Using PBE as run in VASP, calculations are performed for SiGe (wurtzite) at several values of the thickness of a hydrogen-capped film with (10-10) faces until its ionisation energy lies within 0.01 eV of 4.36 eV. The crystal structures were not relaxed with the method used for the properties but, in a preceding step, with PBEsol. Only the settings 6.8, 10.2, 13.6 and 16.9 Å are available for the runs.

The first calculation, at 10.2 Å, gives 4.42 eV.

This is too high, and a single run does not show which way the setting should move, so a second run is made at 13.6 Å. It gives 4.35 eV. This is close enough to the target to end the search, which took two runs in total.